To determine the strain along [001] under uniaxial stress at which Er (fcc) attains a density of 9.091 g/cm³, within 0.004 g/cm³, a series of MACE-MPA-0 calculations was carried out in MACE. Only the settings -1.6, -0.8, 0, +0.8 and +1.6 % can be examined, as the runs are restricted to these values.

The search begins at −0.8 %, where the value is 9.072 g/cm³. Because stretching a crystal usually lowers its density, a result that is too low points to the side of the range where −1.6 % lies, and the run at that setting gave 9.089 g/cm³. This is close enough to the target of 9.091 g/cm³, and the search ended after two runs.